## Crystals that contain gallium screened for a target band gap

We look for a crystal with a band gap of 2.391 eV, within 0.070 eV, among 8 crystals that contain gallium. Candidates are calculated one at a time with PBE, using Quantum ESPRESSO. The following table gives the formation energy of the candidates, based on earlier calculations.

| candidate | structure | formation energy (eV/atom) |
|---|---|---|
| Ga3AsP2 | I-4m2 | -0.393 |
| GaN | wurtzite | -0.460 |
| GaPb | I-4m2 | 0.169 |
| YGaN2 | I4_1/amd | -0.773 |
| GaAlSb2 | Pmc2_1 | -0.150 |
| ZnGaAgAs2 | P2/m | 0.114 |
| GaHO2 | P2_13 | -1.407 |
| Sc4GaIn2N7 | Imm2 | -0.955 |

For crystals that contain gallium, earlier results indicate that the band gap is mostly smaller where the formation energy is higher. The choice of candidates follows this trend.

1. A first calculation for Ga3AsP2 gives a band gap of 1.054 eV.
2. The result is below the target. We therefore move to a crystal with a lower formation energy, namely GaHO2 (-1.407 eV/atom), which gives 2.372 eV.

The result lies within the tolerance, which makes this the crystal the search set out to find.